To find the biaxial strain in the (001) plane at which ZrHf2GeO8 (P2/m) attains an effective hole mass of 1.99 mₑ, within 0.01 mₑ, we performed a series of r2SCAN calculations with VASP. Since runs are possible only at -1.5, -1, -0.5 and 0 %, the answer is restricted to these values.

Starting at 0 %, we obtain 1.90 mₑ. With the first run at the edge of the range giving too low a value, the search could continue in one direction only, and the run at −0.5 % then gave 1.91 mₑ. The last step moved the value in the right direction but not far enough, so we continued to −1 %, which gives 1.94 mₑ. A straight line through the last two results reaches the target at about −1.83 %. The nearest available setting is −1.5 %, which gives 2.00 mₑ. This value lies within the tolerance, so the search was complete after four runs.

The runs described above are summarized in the following table in the sequence in which they were made.

| strain (%) | hole mass (mₑ) |
|---|---|
| 0 | 1.90 |
| −0.5 | 1.91 |
| −1 | 1.94 |
| −1.5 | 2.00 |